**Searching among films with (100) faces that contain oxygen for a crystal with a chosen work function**

This search looks among 11 films with (100) faces that contain oxygen for a work function of 3.3 eV within 0.1 eV. Each candidate is calculated in turn with PBE in the unnamed plane-wave code.

Each candidate's mean nearest-neighbour distance, taken from earlier calculations, appears in the following table.

| candidate | crystal structure | film | mean nearest-neighbour distance (Å) |
|---|---|---|---|
| TiVO4(100) | Pmn2_1 | 8.7 Å | 1.7923 |
| Sr2NiMoO6(100) | I4/m | 8.4 Å | 1.9895 |
| Sr8Pb4As6O3(100) | – | 7 Å, Pb at the surface | 2.7141 |
| Na3WMo2O6(100) | C2/m | 5.1 Å | 2.0563 |
| TiRuO4(100) | P-42_1m | 7.0 Å | 1.8739 |
| CdCoCu4O6(100) | – | 8 Å, Cd at the surface | 1.9255 |
| Ti4O5(100) | I4/m | 9.9 Å | 1.9987 |
| SrCu2O3(100) | Pmmn | 6.0 Å | 2.0198 |
| MgZnO2(100) | Cmmm | 15.7 Å | 1.9430 |
| Sr2HfRuO6(100) | I4/m | 11.4 Å | 2.0870 |
| TiNbO4(100) | I-4m2 | 7.9 Å | 1.8890 |

For films with (100) faces that contain oxygen, earlier results indicate that work function mostly falls where mean nearest-neighbour distance is larger. The search uses this to pick candidates.

The first candidate is CdCoCu4O6(100), with a work function of 4.6 eV.

Since the result is above the target, Sr2HfRuO6(100) is chosen next for its larger mean nearest-neighbour distance of 2.0870 Å. Its result is 4.2 eV.

Since the result is too high, Sr8Pb4As6O3(100) is chosen next for its larger mean nearest-neighbour distance of 2.7141 Å, and it gives 3.3 eV.

Here the result is within the tolerance around the target 3.3 eV, so this is the crystal sought.